Matching a set lattice parameter c for InSbS4 (Cmmm) by varying the pressure

The lattice parameter c of InSbS4 (Cmmm) is calculated at several values of pressure with PET-OMAD-S in UPET, until it reaches 3.8305 Å to within 0.0007 Å. Results can only be obtained for 0, 2, 4, 6 and 8 GPa.

The first run, at 0 GPa, gives 3.8344 Å.

At this stage the result is too high. It is known that pressure usually shortens the lattice parameters, so the search moved to 4 GPa, which gave 3.8304 Å.

As this is within the tolerance around the target, the search ends.